One by one, 12 crystals that contain potassium are calculated with PBEsol in FLEUR, with the goal of finding an effective electron mass of 0.198 mₑ within 0.030 mₑ. Earlier calculations provide the minimum direct gap for all of the candidates, summarised in the table that follows.

```
candidate            minimum direct gap (eV)
KBaZrNbO6 (F-43m)                       2.30
KNbO3 (R3m)                             3.00
CsKCdSe2 (P-4m2)                        1.18
K4Br3Cl (Im-3m)                         4.15
K2TlBiCl6 (Fm-3m)                       1.70
KMgSb (P4/nmm)                          1.33
K2CaH4 (I4/mmm)                         3.29
KLaSn2O6 (P4/mmm)                       2.02
K2Se (antifluorite)                     2.30
KLaS2 (R-3m)                            2.76
KInSe2 (P-4m2)                          0.92
KSbF6 (Fm-3m)                           5.45
```

Among crystals that contain potassium, a larger minimum direct gap has mostly gone together with a larger effective electron mass in earlier results, and the search makes use of this.

Starting with KBaZrNbO6, we obtain an effective electron mass of 0.471 mₑ. Being above the target, this result leads us to CsKCdSe2, which has a smaller minimum direct gap of 1.18 eV. The calculation returns 0.270 mₑ. As the value is too high, the next candidate should have a smaller minimum direct gap. For KInSe2, with 0.92 eV, the calculation gives 0.202 mₑ. This crystal is therefore the one being looked for, and the search stops.